To find the pressure at which the lattice parameter c of SiC (P6_3mc) comes to 10.1825 Å within 0.0060 Å, we ran RPBE calculations in SIESTA 5.4.2. Only the settings 0, 2, 4 and 6 GPa were available for the runs.

At 4 GPa, the first calculation gave 10.1315 Å. Because pressure usually shortens the lattice parameters and the last result was too low, the next setting followed directly: 0 GPa. Its run gave 10.1947 Å. Since the target fell between the values at 0 GPa and 4 GPa, we tried 2 GPa, which lies between them, and got 10.1626 Å. No setting met the target. 0 GPa and 2 GPa are neighbours among the available settings and their results bracket 10.1825 Å, but neither was within the tolerance. The closest was 0 GPa, with 10.1947 Å. A straight line between the two results reaches the target at about 0.8 GPa.